# SnBr2 (Pnma): setting the minimum direct gap by varying the biaxial strain in the (001) plane

At which biaxial strain in the (001) plane does the minimum direct gap of SnBr2 (Pnma) come to 2.28 eV, within 0.01 eV? This was determined from vdW-DF-C09 calculations in SIESTA. Calculations can be carried out at -3.6, -2.4, -1.2 and 0 % only.

The initial run was done at 0 % and yields 2.31 eV.

The first run was made at an extreme of the available settings, and its result was too high. Only settings on one side therefore remain, so −1.2 % was tried next. This gave 2.26 eV. No available setting reaches the target of 2.28 eV within tolerance. It is bracketed by the neighbouring settings −1.2 % and 0 %, of which −1.2 % is closer, with 2.26 eV. From a straight line between the two results, the target would be met at about −0.7 %.